This entry looks for a longitudinal speed of sound of 6.117 km/s, to within 0.100 km/s, among 12 crystals of space group P4mm that contain oxygen, calculating one candidate at a time with MACE-MPA-0 in MACE 0.3.16. Known mean atomic mass for all candidates:

| candidate | mean atomic mass (u) |
|---|---|
| TiNbPb2O6 | 65.1 |
| Ti2SnPbO6 | 51.8 |
| CeCu2BiSe2O2 | 83.3 |
| BaCaNb2O6 | 45.9 |
| PbTiO3 | 60.6 |
| KNbSO2 | 39.2 |
| BaSrCuTeO2 | 74.7 |
| BaNb2PbO6 | 62.6 |
| Sr2HfTiO6 | 49.8 |
| Mg2ZnHgO4 | 47.3 |
| KLaTiRuO6 | 42.3 |
| CaNbNO2 | 35.8 |

Earlier results for crystals of space group P4mm that contain oxygen show that those with a higher mean atomic mass mostly have a lower longitudinal speed of sound. This guides the choice among the candidates.

A first calculation on Ti2SnPbO6 returns 4.478 km/s. With the value too low, CaNbNO2 comes next for its lower mean atomic mass of 35.8 u, and it gives 6.160 km/s. That matches the target within tolerance, and the search ends with this crystal.